Target: a volume per atom of 11.60 Å³, within 0.20 Å³, among 12 crystals that contain oxygen. Candidates are calculated one at a time with r2SCAN+D3(BJ)-ATM in the unnamed code. Candidates, with mean atomic mass as already known:

```
candidate,structure,mean atomic mass (u)
LaY3Al4O12,Im-3m,35.3
Zn3CdO4,P3m1,46.6
YCuO2,P6_3/mmc,46.1
YAgO2,R-3m,57.2
NbO2,P6_3/mmc,41.6
H10C15O2,P-1,8.2
GaIn3O6,R32,51.0
LaTaGe2O8,I-4m2,49.4
La2O3,P-3m1,65.2
NaMoSO,R3m,41.7
MgZnO2,R3m,30.4
MgZn2Cd3O6,P31m,49.0
```

Earlier results for crystals that contain oxygen show that those with a higher mean atomic mass mostly have a larger volume per atom. This guides the choice of candidates.

The search begins with H10C15O2, which gives 9.35 Å³. That is too low. Next comes a crystal with a higher mean atomic mass: MgZnO2, at 30.4 u. It gives 11.72 Å³. This crystal is the one sought. Search complete.